Which of 14 crystals of space group P2_1/m has a mean nearest-neighbour distance of 2.84 Å, within 0.04 Å? To answer this, the mean nearest-neighbour distance is calculated candidate by candidate at the PBE+D3(BJ) level using the unnamed code.

For each candidate, the mean atomic mass is available in advance and is shown below.

```
candidate  mean atomic mass (u)
MoTe2                    117.05
V2O5                      25.98
As2SeSCl2                 55.30
Ta2O5                     63.13
CdBiBrO2                  86.66
Nb2O5                     37.97
SiGeSe2S2                 53.80
PtTeS                    118.25
TaSeS                     97.33
MoSnTe4                  120.84
BiSbSe3                  113.53
Sn2TeS3                   76.87
BiSbS3                    85.38
BiSbTe2Se                132.98
```

The choice of candidates is guided by the observation, from earlier results for crystals of space group P2_1/m, that a higher mean atomic mass tends to coincide with a larger mean nearest-neighbour distance.

1. The initial calculation, for Ta2O5, returns a mean nearest-neighbour distance of 1.86 Å.
2. As this falls short of the target, a crystal with a higher mean atomic mass is chosen next: BiSbTe2Se, with 132.98 u, which gives 2.90 Å.
3. A straight line through the last two results places the target at a mean atomic mass of about 128.95 u. Of the remaining candidates, MoSnTe4 (120.84 u) comes closest and gives 2.82 Å.

As this matches the target within the tolerance, the crystal sought has been found and the search terminates.